This section asks what biaxial strain in its plane brings the electron affinity of WMoS4 (single layer) to 4.020 eV. A tolerance of 0.020 eV applies, and the calculations use HSEsol in VASP 6.6.1. The crystal structures were relaxed beforehand with PBEsol. No settings other than 0, +0.75, +1.5 and +2.25 % can be run.

A first run at 0 % gives 3.872 eV. The first run used an extreme setting, and its value was too low. Only settings on one side therefore remain. The next run uses +1.5 %. It gives 4.147 eV.

The last two runs define a straight line that meets the target at roughly +0.81 %. The setting +0.75 % lies closest to this. It gives 4.007 eV. This meets the target of 4.020 eV within the tolerance. Three runs were needed in total.

All runs discussed so far are collected in the following table, in the order of their execution.

| strain (%) | electron affinity (eV) |
|---|---|
| 0 | 3.872 |
| 1.5 | 4.147 |
| 0.75 | 4.007 |